# Finding a crystal with a wanted Debye temperature among crystals that contain gallium

We search 10 crystals that contain gallium for a Debye temperature of 410.3 K, within 8.0 K. Candidates are calculated one by one with PET-OMat-S in UPET.

Each candidate's volume per atom, taken from earlier calculations:

```
candidate  structure  volume per atom (Å³)
Ga5AsP3N        Imm2                19.281
Ga2RhRu       P4/mmm                13.905
GaBAsP          Pmm2                17.153
Ga5As4P          I-4                23.191
Al4GaAs5        Imm2                23.599
LaGa2Co         Cmcm                19.849
AlGa2Co2       P-3m1                13.758
AlGaS3            Cc                22.670
Ga5BSb5As       Pmm2                26.830
AlGa5As5N         Pm                21.140
```

Earlier results for crystals that contain gallium link the two properties: a larger volume per atom usually means a lower Debye temperature. We use this to choose.

Starting with GaBAsP, we obtain 483.6 K. The result exceeds the target, so a larger volume per atom is needed. AlGa5As5N has 21.140 Å³ and gives 345.2 K. A linear estimate from the last two points gives a volume per atom of about 19.265 Å³. Of those left, Ga5AsP3N comes nearest, with 19.281 Å³. It gives 413.9 K. That matches the target of 410.3 K. The search ends here.